MACE-MPA-0+D3(BJ) calculations in MACE, one candidate at a time, are used to find which of 11 films with (11-20) faces has a surface energy of 0.452 J/m² to within 0.020 J/m². Known mean nearest-neighbour distances of the candidates, from earlier calculations:

```
candidate         crystal structure    film  mean nearest-neighbour distance (Å)
MgZnSeS(11-20)                 P3m1   6.1 Å                                 2.36
Al2SbP(11-20)                  P3m1   8.2 Å                                 2.41
GaBP2(11-20)                    R3m   3.5 Å                                 1.99
Al3As2P(11-20)                 P3m1   8.0 Å                                 2.38
ZnHgS2(11-20)                   R3m   4.0 Å                                 2.34
CsNiCl3(11-20)             P6_3/mmc   7.1 Å                                 2.58
AlInP2(11-20)                   R3m   6.0 Å                                 2.38
Li2NbBiO6(11-20)                R-3  10.4 Å                                 1.97
GaInP2(11-20)                  P3m1   6.0 Å                                 2.39
GaIn2P3(11-20)                 P3m1  10.1 Å                                 2.44
ZrZnO3(11-20)                   R3c   5.3 Å                                 1.97
```

The choice of candidates follows a trend seen earlier for films with (11-20) faces. Those with a larger mean nearest-neighbour distance mostly have a lower surface energy.

1. First candidate: Li2NbBiO6(11-20), surface energy 0.977 J/m².
2. The result is too high. Moving to a larger mean nearest-neighbour distance, ZnHgS2(11-20) at 2.34 Å gives 0.383 J/m².
3. Too low, so a crystal with a smaller mean nearest-neighbour distance is next: GaBP2(11-20) (mean nearest-neighbour distance 1.99 Å). It gives 0.792 J/m².

Outcome of the search: no match. By the guiding rule and the data, the wanted mean nearest-neighbour distance lies between 1.99 Å and 2.34 Å, and no untried candidate has a value between these two. Runs made: three runs. Closest value: 0.383 J/m², for ZnHgS2(11-20).